## Finding the pressure at which Co2NiRuSi8 (P4/mmm) attains a chosen change in volume per atom

At what pressure does Co2NiRuSi8 (P4/mmm) reach a change in volume per atom of −1.74 %, within 0.20 %? I addressed this with a series of SevenNet-l3i5 calculations in SevenNet. Calculations can be carried out only at the following settings: 2, 4, 6 and 8 GPa.

I began at 8 GPa and obtained −4.08 %. My first run, at an end of the range of settings, fell short of the target. With every remaining setting on one side of it, I continued with 6 GPa and obtained −3.15 %.

I continued in the same direction to 4 GPa, as the last step had not gone far enough. This yielded −2.16 %. The value moved toward the target without reaching it. I therefore continued to 2 GPa and obtained −1.11 %. For the adjacent settings 2 GPa and 4 GPa, the results enclose −1.74 % but remain outside the tolerance. I found the closest agreement for 4 GPa, with −2.16 %. Linear interpolation between 2 GPa and 4 GPa suggests that the target corresponds to about 3.2 GPa.